Target: Fermi velocity of 3.903 ×10⁵ m/s ± 0.400 ×10⁵ m/s among 14 crystals that contain tin. Candidates are calculated one by one with PBEsol in GPAW. Before the calculations, each structure was relaxed using PBE.

Already available for all candidates is the mean atomic mass:

| candidate | structure | mean atomic mass (u) |
|---|---|---|
| InNi2Sn | Heusler | 87.73 |
| VGaSnC | P3m1 | 62.85 |
| SnBi | R-3m | 163.84 |
| Hf2GeSn | P3m1 | 137.08 |
| CuAuSn2 | P-3m1 | 124.48 |
| VInSnC | P3m1 | 74.12 |
| InAuSn | P3m1 | 143.50 |
| SnBi | CsCl type | 163.84 |
| MnNi2Sn | Heusler | 72.76 |
| Ta2GeSn | P3m1 | 138.31 |
| VTlSnC | P3m1 | 96.51 |
| GeSn2Pb | P3m1 | 129.31 |
| TaSiSnC | Pmm2 | 84.94 |
| HfSiSnC | P3m1 | 84.32 |

For crystals that contain tin, earlier results link mean atomic mass and Fermi velocity: where the mean atomic mass is higher, the Fermi velocity is mostly higher as well. This sets the order of the search.

Starting with VInSnC: 2.734 ×10⁵ m/s. Too low. TaSiSnC, whose mean atomic mass is 84.94 u, is higher in mean atomic mass and gives 3.695 ×10⁵ m/s. This crystal matches the target within the tolerance, which ends the search after two runs.